At what biaxial strain in the (001) plane does the in-plane stress of SiC (I-4m2) come to 2.007 GPa within 0.300 GPa? I determined this with r2SCAN calculations in the unnamed code. The available runs cover -2, -1, +1 and +2 % and nothing in between.

At −1 % the result is −2.221 GPa.
At this point the value was too low, and it is known that more stretching needs more tensile stress. Following that, I tried +2 %, which gave 2.673 GPa.
The runs at −1 % and +2 % bracket the target. Next is +1 %, between the two: 1.090 GPa.
Neither +1 % nor +2 % gives a result within the tolerance, although these neighbouring settings bracket the target of 2.007 GPa. +2 % is the closer of the two, with 2.673 GPa. If the value changes linearly between them, the target lies at about +1.6 %.